Which of the crystals with the fluorite structure has the wanted mean nearest-neighbour distance

The task is to find a crystal with a mean nearest-neighbour distance of 2.1767 Å, within 0.0500 Å, among 10 crystals with the fluorite structure. Calculations run one by one with PET-OMat-S in UPET.

The mean atomic mass is already known for every candidate:

<table>
<tr><th>candidate</th><th>mean atomic mass (u)</th></tr>
<tr><td>CrSi2</td><td>36.06</td></tr>
<tr><td>MoO2</td><td>42.65</td></tr>
<tr><td>CrH2</td><td>18.00</td></tr>
<tr><td>SrBr2</td><td>82.48</td></tr>
<tr><td>RuGe2</td><td>82.11</td></tr>
<tr><td>TiH2</td><td>16.63</td></tr>
<tr><td>SrCl2</td><td>52.84</td></tr>
<tr><td>SrI2</td><td>113.81</td></tr>
<tr><td>CoMo2</td><td>83.61</td></tr>
<tr><td>SrF2</td><td>41.87</td></tr>
</table>

For crystals with the fluorite structure, earlier results link mean atomic mass and mean nearest-neighbour distance. A higher mean atomic mass mostly means a larger mean nearest-neighbour distance. The next candidate is chosen on that basis.

The first candidate is CoMo2. Its mean nearest-neighbour distance comes out as 2.4819 Å. The result is above the target. SrCl2 has a lower mean atomic mass (52.84 u) and is tried next. It gives 3.0508 Å. SrCl2 went the wrong way. So the mean atomic mass alone does not decide the result. The search continues. Since the value is too high, we move to TiH2, which has a lower mean atomic mass (16.63 u). The result is 1.9175 Å. Drawing a straight line through the last two results gives a mean atomic mass of about 24.91 u. CrH2, at 18.00 u, is the nearest candidate left. Its result is 1.7901 Å. The rule of thumb fails for CrH2. Other factors besides the mean atomic mass matter. The search continues. Since the value is below the target, a crystal with a higher mean atomic mass is chosen next. This is MoO2 (42.65 u), which gives 2.1628 Å. This crystal fits. The search is complete after five runs.